The question in this part is which of 13 crystals of four elements has a density of 14.026 g/cm³, within 0.400 g/cm³, where the density is calculated for one candidate at a time with PET-OMAD-S in UPET 0.3.1.

For each candidate, the mean atomic mass is already known, as shown in the table below.

| candidate | structure | mean atomic mass (u) |
|---|---|---|
| MgAl4CdS8 | F-43m | 35.79 |
| Ga3InB2Sb6 | P3m1 | 89.68 |
| Li2ZnCdP2 | R3m | 42.27 |
| GaIn2BAs4 | I-4 | 76.23 |
| Ta2WMo2C5 | P3m1 | 79.77 |
| TaNbCu6S8 | P-42m | 56.98 |
| Al4SbAsP2 | R3m | 45.82 |
| Li2Ga2SeS3 | Cm | 41.06 |
| LaTiSeO2 | P4/mmm | 59.55 |
| ZrHfTi2O8 | C222 | 41.12 |
| TaWSi2Ge2 | Cmmm | 94.37 |
| BaCa2BiN | P4/mmm | 88.09 |
| HfTaCN | Pmn2_1 | 96.36 |

The choice of candidates was guided by earlier results for crystals of four elements, which show that those with a higher mean atomic mass mostly have a higher density as well. I started with GaIn2BAs4, and its density comes out as 5.663 g/cm³. The result is too low, which points to a higher mean atomic mass. The next candidate is therefore HfTaCN, with a mean atomic mass of 96.36 u, and it gives 13.856 g/cm³. That is within the tolerance, which identifies this crystal as the one being searched for.